The question is at which pressure the band gap of BaIBr (half-Heusler) reaches 4.486 eV, within 0.010 eV. I answered it with r2SCAN calculations in VASP 6.6.1. Settings other than 0, 2, 4 and 8 GPa cannot be run.

Run one, at 0 GPa: 4.556 eV. With the first run at the limit of the range giving a value that was too high, every remaining setting lies on one side of it. Next in line was 4 GPa, which gave 4.461 eV. With the target between the results at 0 GPa and 4 GPa, the next setting is 2 GPa, giving 4.509 eV. The search ends without a setting inside the tolerance. 2 GPa and 4 GPa are neighbours, and 4.486 eV falls between their results, yet both miss it. 2 GPa comes closest with 4.509 eV. Interpolating linearly between the two gives about 3.0 GPa for 4.486 eV.